**Worked example: tuning the band gap of W4Se5S3 (P3m1) through the biaxial strain in the (0001) plane**

The task in this exercise is to find the biaxial strain in the (0001) plane that brings the band gap of W4Se5S3 (P3m1) to 0.707 eV, to within 0.006 eV, using PBE as implemented in CP2K 2026.2. These values were computed on structures relaxed beforehand with PBE+D3(BJ). Calculations are available only at the following settings: -3, -1.5, 0, +1.5 and +3 %.

We begin at -1.5 % and obtain 0.721 eV. So far the value is above the target. A second point at +1.5 % gives 0.634 eV.

The target lies between the results at -1.5 % and +1.5 %, so we try 0 %, which lies between them. It gives 0.692 eV. Here the search ends without success. The results for -1.5 % and 0 %, two neighbouring settings, bracket the target of 0.707 eV, and neither is close enough. We report -1.5 % as the closest, with 0.721 eV. A straight line between the two would reach the target at about -0.8 %.